**Screening crystals of space group C2/c by band gap**

Among 9 crystals of space group C2/c, we look for a band gap of 4.78 eV within 0.20 eV, running HSE06 calculations in VASP 6.6.1 for one candidate at a time.

For each candidate, the volume per atom is already known from earlier calculations:

```
candidate  volume per atom (Å³)
CaSn2O5                    14.1
LiInSi2O6                  11.3
SrCa2Te3                   34.2
BiO2                       14.4
LaYSi2O7                   13.8
Ta2O5                      12.0
CaSi2O5                    10.1
CaPb2O5                    15.5
CaGe2O5                    11.4
```

For crystals of space group C2/c, earlier results show that the band gap mostly falls as the volume per atom rises, with a larger volume per atom giving a smaller band gap. This steers the search.

First we calculate CaSn2O5 and obtain 3.31 eV.

To bring the value up, we take LiInSi2O6, a crystal with a smaller volume per atom of 11.3 Å³. The result is 5.68 eV.

The linear estimate through the last two points is a volume per atom of 12.4 Å³. The nearest candidate still open is Ta2O5, with 12.0 Å³. The result is 4.66 eV.

With this result the crystal matches 4.78 eV, and the search stops after three runs.